### Control of the uniaxial stress of Hf2NbIrO8 (Cmm2) by strain along [100] under uniaxial stress

PET-OMat-S calculations with UPET locate the strain along [100] under uniaxial stress giving Hf2NbIrO8 (Cmm2) a uniaxial stress of 8.077 GPa (tolerance 0.900 GPa). Calculations are available only at -2.4, -1.2, +1.2 and +2.4 %.

At +1.2 %, the result is 4.410 GPa. Because more stretching needs more tensile stress, a value that is too low points to +2.4 %. It gives 8.476 GPa. This is within tolerance of the target, and no further runs are needed. Interpolated, the setting for exactly 8.077 GPa is about +2.28 %.